# Looking through crystals of four elements for the right maximum zone-centre phonon frequency without LO shift

Which of these 15 crystals of four elements has a maximum zone-centre phonon frequency without LO shift of 548 cm⁻¹, within 20 cm⁻¹? We calculate the maximum zone-centre phonon frequency without LO shift one candidate at a time with SevenNet-l3i5 in SevenNet. For each candidate, the volume per atom is known from calculations done before. The values are:

| candidate | volume per atom (Å³) |
|---|---|
| BaSc2Si2O8 (P-3) | 17.1 |
| CaZrAg2Te4 (Cmm2) | 29.1 |
| CoPtIr2Si4 (Pm) | 14.1 |
| Co2NiRhP2 (P-62m) | 11.6 |
| CaSc2HfO6 (R3) | 12.7 |
| TaNb2CN2 (Cm) | 11.2 |
| Ni3RuSi3Ge (Pm) | 13.0 |
| InCu7Ag2Sn2 (P3m1) | 15.6 |
| CaCuSO (Pmmm) | 16.3 |
| Cd2Hg2SeS3 (P3m1) | 27.6 |
| CsPbIF2 (P4/mmm) | 33.0 |
| Mg2InPO2 (I4/mmm) | 14.9 |
| ZrHfCrN3 (Imm2) | 11.1 |
| LiSiBS4 (I-4) | 18.6 |
| Zn3Cd2Te3Se2 (Cm) | 29.6 |

Earlier results for crystals of four elements show that those with a larger volume per atom mostly have a lower maximum zone-centre phonon frequency without LO shift. We use this to guide the choice.

We began with BaSc2Si2O8, whose maximum zone-centre phonon frequency without LO shift comes out at 998 cm⁻¹.

Too high. Going to a larger volume per atom, we tried Zn3Cd2Te3Se2 (29.6 Å³) and got 192 cm⁻¹.

Too low. Going to a smaller volume per atom, we tried LiSiBS4 (18.6 Å³) and got 610 cm⁻¹.

The result is above the target, so the next pick has a larger volume per atom. That is Cd2Hg2SeS3, with 27.6 Å³, and it gives 270 cm⁻¹.

After four runs, we have not found the crystal we were looking for. The results and the search rule point to a volume per atom between 18.6 Å³ and 27.6 Å³, aiming at 548 cm⁻¹, yet no candidate left to try has a value there. Of everything computed, LiSiBS4 came closest with 610 cm⁻¹.